The task is to tune the strain along [1-100] under uniaxial stress for SiC (wurtzite) until its band gap is 2.007 eV, give or take 0.020 eV. Each run is a PBEsol+D3 calculation in GPAW. The atomic positions and cells were first relaxed with PBE. Runs are possible only at -3, -2, -1 and 0 %.

The first run is at −3 %. It gives 1.906 eV. As the first run was made at an end of the range and fell short, there is just one direction left to explore. Trying −1 % gives 2.117 eV. The linear estimate from the last two runs is about −2.0 %. We take −2 %, the closest available setting. The result is 2.014 eV. This meets the target of 2.007 eV. The search took three runs.